Choosing one of the crystals of space group Cm by its band gap

I tried to identify which of 10 crystals of space group Cm has a band gap matching 1.25 eV within 0.10 eV. For this I ran LDA calculations in Quantum ESPRESSO 7.5, one candidate at a time.

Earlier calculations give the formation energy for every candidate. I list them below.

```json
[
  {"candidate": "InCuSn", "formation energy (eV/atom)": -0.04},
  {"candidate": "InAuSn", "formation energy (eV/atom)": -0.22},
  {"candidate": "Cd6Te3SeS2", "formation energy (eV/atom)": -0.46},
  {"candidate": "BaZr2PbO6", "formation energy (eV/atom)": -3.23},
  {"candidate": "Al4Cd2Se3S5", "formation energy (eV/atom)": -0.97},
  {"candidate": "InAgSn", "formation energy (eV/atom)": -0.04},
  {"candidate": "Pt3Se4S2", "formation energy (eV/atom)": -0.46},
  {"candidate": "CrPdSeO", "formation energy (eV/atom)": -0.74},
  {"candidate": "Ba2Mg4Sb3As", "formation energy (eV/atom)": -0.85},
  {"candidate": "Y4ZrHfSi2O14", "formation energy (eV/atom)": -3.68}
]
```

Since earlier results for crystals of space group Cm show that a higher formation energy mostly means a smaller band gap, I used the formation energy to decide where to look next.

The first candidate I calculated was InCuSn, and its band gap came out as 0.00 eV. The value was too low. I therefore picked Al4Cd2Se3S5, with a lower formation energy of -0.97 eV/atom, and got 1.70 eV. From a linear estimate based on the last two results, the target should lie near a formation energy of -0.72 eV/atom. The closest remaining candidate was CrPdSeO, at -0.74 eV/atom, which gave 0.00 eV. A linear estimate from the last two results pointed to a formation energy of about -0.91 eV/atom. I picked Ba2Mg4Sb3As, with -0.85 eV/atom, as the closest remaining crystal and obtained 0.73 eV. In the end, the search gave no crystal in the range I needed. My results and the search rule placed the wanted formation energy between -0.97 eV/atom and -0.85 eV/atom, and none of the candidates still open to me has a value there. The nearest result I obtained belongs to Al4Cd2Se3S5, with 1.70 eV.